# Finding the strain along [100] under uniaxial stress that gives TiGeO4 (P2_1/c) the wanted density

Our goal here: a density of 5.28 g/cm³ for TiGeO4 (P2_1/c), within 0.01 g/cm³, by choosing the right strain along [100] under uniaxial stress. All runs are done with PET-MAD-S 1.6+D3(BJ) in UPET. You can pick from -4.5, -3, -1.5 and 0 %, and no other settings are possible for the runs.

The first setting is 0 %, which gives 5.22 g/cm³.

The result so far is too low. Since stretching a crystal usually lowers its density, the next run uses -3 %, which gives 5.28 g/cm³.

This is within the tolerance of the target, so the search stops here.